This search goes through 8 crystals of space group P6_3/mmc one at a time, calculating the density with PBE in VASP, until one reaches 14.81 g/cm³ within 0.30 g/cm³.

Each candidate's mean atomic mass is already on hand and is given in the table below.

| candidate | mean atomic mass (u) |
|---|---|
| Sr2Hf | 118 |
| ZnMo3 | 88 |
| Ta3N | 139 |
| PtMo2 | 129 |
| CsB3 | 41 |
| TaHO2 | 53 |
| K3Os | 77 |
| AlAs3 | 63 |

As a guide: in earlier results for crystals of space group P6_3/mmc, a higher mean atomic mass usually came with a higher density.

The calculation for CsB3, the first candidate, gives 3.96 g/cm³. Too low. Moving to a higher mean atomic mass, we try Ta3N (139 u), which gives 14.86 g/cm³. That is the one. Two runs in all.